### Setting the Grüneisen parameter of MoSi2 (I4/mmm): a search over pressure

The question is which pressure brings the Grüneisen parameter of MoSi2 (I4/mmm) to 1.51, within 0.01. Calculations with PBEsol in VASP answer it. The available settings are limited to 0, 5, 10 and 15 GPa.

Run 1 at 0 GPa yields 1.64. Run one sat at the edge of the available settings and came out too high. With one side left to search, 10 GPa is next. Result: 1.55. From a straight line through the two latest results, the target is expected near 14.4 GPa. At 15 GPa, the nearest setting available, the result is 1.51. This is within tolerance. The search ends.

The table gives every run in chronological order.

<table>
<tr><th>pressure (GPa)</th><th>Grüneisen parameter at 300 K</th></tr>
<tr><td>0</td><td>1.64</td></tr>
<tr><td>10</td><td>1.55</td></tr>
<tr><td>15</td><td>1.51</td></tr>
</table>